### Locating a required minimum direct gap among crystals that contain phosphorus

This search aims to identify, among 12 crystals that contain phosphorus, one whose minimum direct gap equals 6.6 eV within 0.2 eV. The minimum direct gap of each candidate is computed individually with rSCAN in GPAW. All calculations used structures that had previously been relaxed with PBE.

The candidates are listed below together with their mean atomic mass, which is known in advance.

| candidate | structure | mean atomic mass (u) |
|---|---|---|
| In2AsP | P-4m2 | 84 |
| Al3Ga2As3P2 | Cm | 51 |
| GaP | wurtzite | 50 |
| Al2Ga2AsP3 | Fmm2 | 45 |
| Li3PO4 | Pmn2_1 | 14 |
| AlGaSbP | I2_12_12_1 | 62 |
| AlP | wurtzite | 29 |
| Al5GaP6 | Cm | 33 |
| B4SbP3 | P-43m | 32 |
| Ga2InP3 | P3m1 | 58 |
| BaNa2MgP2O8 | P-3 | 28 |
| Al4GaAs2P3 | Imm2 | 42 |

Earlier results show a trend for crystals that contain phosphorus: those with a higher mean atomic mass mostly have a smaller minimum direct gap. Candidates are chosen with this in mind. The first candidate is Al2Ga2AsP3, with a calculated minimum direct gap of 1.9 eV. Because the result lies below the target, the choice falls on a crystal with a lower mean atomic mass, namely Li3PO4 (14 u). The calculated value is 6.6 eV. This lies within the tolerance, and the crystal is accordingly the one being looked for.